Calculations at the rigid-ion Morse level in LAMMPS were used to locate the pressure at which SrO (rock salt) attains a mean nearest-neighbour distance of 2.54 Å, to within 0.01 Å. Runs can be carried out only at 0, 3, 6 and 12 GPa, with no intermediate settings.

The first run, at 0 GPa, gives 2.57 Å. It is known that pressure usually brings the atoms closer together. As the value reached so far is too high, the search moves to the side this points to, where 3 GPa gives 2.54 Å. This agrees with the target of 2.54 Å within the tolerance, and the search therefore ends here.